The target is a Young's modulus of 45.9 GPa, within 2.0 GPa. The candidates are 10 crystals that contain antimony. One candidate at a time is calculated with MACE-MPA-0+D3(BJ) in MACE 0.3.16. Earlier calculations provide the mean nearest-neighbour distance for all candidates. The table gives them.

```
candidate	structure	mean nearest-neighbour distance (Å)
Bi3SbSe6	R-3m	2.8657
Al2Ga2SbAs3	Cmm2	2.4837
InSb	zinc blende	2.8261
ScBiSb2Te6	Pm	2.9545
GeSb2O5	Cmc2_1	1.8957
Bi2Sb2TeSe2S3	Pm	2.8319
Na2BiSbO4	C2	2.1510
InSbTe2Se	R3m	2.9251
GaIn4Sb2As3	Cm	2.6159
Ba2BiSbO6	Fm-3m	2.2508
```

The choice of candidate follows a rule for crystals that contain antimony. In earlier results, a larger mean nearest-neighbour distance mostly came with a lower Young's modulus.

For Bi2Sb2TeSe2S3, the first candidate, the Young's modulus is 43.0 GPa. The result falls short. Next comes InSb, with a smaller mean nearest-neighbour distance of 2.8261 Å. The calculation gives 45.1 GPa. This is the crystal sought. The search stops after two runs.